**Finding the biaxial strain in the (001) plane that gives ZnS (zinc blende) a chosen band gap**

PBE calculations in FLEUR are used to find the biaxial strain in the (001) plane at which the band gap of ZnS (zinc blende) equals 2.064 eV to within 0.009 eV. Before these calculations, all structures were relaxed with a different method, PBEsol. Runs are available at -1, 0, +1 and +2 % and at no other settings.

The first run, at −1 %, gives 2.231 eV.
With the first run at a limit of the range and its value too high, the remaining choices all lie on one side. The run at +1 % yields 2.139 eV.
The linear estimate from the last two runs is about +2.6 %. The nearest setting we can use is +2 %, and it gives 2.058 eV.
With this result inside the tolerance, we stop after three runs.